At what biaxial strain in the (10-10) plane does the volume per atom of Mg6ZnO7 (R-3m) come to 9.359 Å³, within 0.010 Å³? Calculations with rigid-ion Morse in LAMMPS provide the answer. I could run the calculations only at the following settings: -2.25, -1.5, -0.75 and 0 %.

At 0 %, the first calculation yielded 9.459 Å³. The last result was too high, and because stretching a crystal usually gives it more volume, the following run used −1.5 %. It returned 9.271 Å³. From a straight line through the previous two runs, I estimated about −0.80 %. The nearest setting available was −0.75 %, where the value came out as 9.364 Å³. The target is met at −0.75 %, with 9.364 Å³.

The table below collects each of these runs in chronological order.

| strain (%) | volume per atom (Å³) |
|---|---|
| 0 | 9.459 |
| −1.5 | 9.271 |
| −0.75 | 9.364 |